## Finding the share of Zn replaced by Mg that gives Zn3CdTe2Se2 (Cmm2) a target effective electron mass

We want the effective electron mass of Zn3CdTe2Se2 (Cmm2) to come to 0.07 mₑ, give or take 0.01 mₑ, and we look for the share of Zn replaced by Mg that does this. Each run is a PBE calculation in VASP 6.6.1. Only 0, 33.3, 66.7 and 100 % can be chosen as settings for a run.

We start at 100 % and obtain 0.16 mₑ. The first run used a setting at one end of the range, and its value came out too high. That leaves only settings on one side, so the next run uses 33.3 %, which gives 0.10 mₑ. The direction was right, the step too short. At 0 %, further on, the result is 0.07 mₑ. This is close enough to 0.07 mₑ, so the search is complete after three runs.

For reference, all of these runs are collected here in the order they were carried out.

<table>
<tr><th>share replaced (%)</th><th>electron mass (mₑ)</th></tr>
<tr><td>100</td><td>0.16</td></tr>
<tr><td>33.3</td><td>0.10</td></tr>
<tr><td>0</td><td>0.07</td></tr>
</table>